For TaVO5 (P2/m), which biaxial strain in the (001) plane gives a density of 4.73 g/cm³, within 0.01 g/cm³? We answer this with calculations in VASP, using PBEsol. Only the settings 0, +1, +2 and +3 % are available for calculation.

The search starts at +3 %. The result there is 4.51 g/cm³. The value so far is too low. Since stretching a crystal usually lowers its density, the next setting to try is +2 %, which gives 4.58 g/cm³. Drawing a straight line through the last two results, we expect the target at about -0.1 %. The nearest setting we can use is 0 %. It gives 4.73 g/cm³. The value lies inside the tolerance, so the search finishes with three runs.